# Selection among crystals of space group Fm-3m by minimum direct gap

Among 10 crystals of space group Fm-3m, we seek one with a minimum direct gap of 1.6 eV within 0.1 eV. The minimum direct gap is calculated for one candidate at a time with LDA in Quantum ESPRESSO. Prior to these calculations, all structures had been relaxed using r2SCAN. For every candidate, the mean atomic mass is available beforehand and is summarized in the table.

\begin{tabular}{lr}
\hline
candidate & mean atomic mass (u) \\
\hline
Na2PtH6 & 27 \\
Rb2SnCl6 & 56 \\
CsTlF3 & 79 \\
Sr2ZrSnO6 & 48 \\
ZrSn2PbO6 & 63 \\
Cs2PbCl6 & 76 \\
CaSn2PbO6 & 58 \\
CsTlBr3 & 115 \\
Ca2ZrPbO6 & 47 \\
Cs2SnPbBr6 & 107 \\
\hline
\end{tabular}

For crystals of space group Fm-3m, prior data suggest that the mean atomic mass and the minimum direct gap move in opposite directions: a higher mean atomic mass mostly coincides with a smaller minimum direct gap. This relation is used to guide the search.

1. Calculation of the minimum direct gap of Rb2SnCl6, the first candidate, gives 2.3 eV.
2. This result is too high, so a crystal with a higher mean atomic mass is chosen next: Cs2PbCl6, with a mean atomic mass of 76 u. It gives 1.2 eV.
3. A linear estimate places the target at a mean atomic mass of about 69 u. Among the candidates still available, ZrSn2PbO6 (63 u) lies nearest and returns 1.8 eV.

The search ends without a crystal meeting the target of 1.6 eV. Given the computed values and the selection rule, a suitable crystal should have a mean atomic mass in the range 63 u to 76 u, yet no untried candidate lies in that range. The nearest value, 1.8 eV, was obtained for ZrSn2PbO6.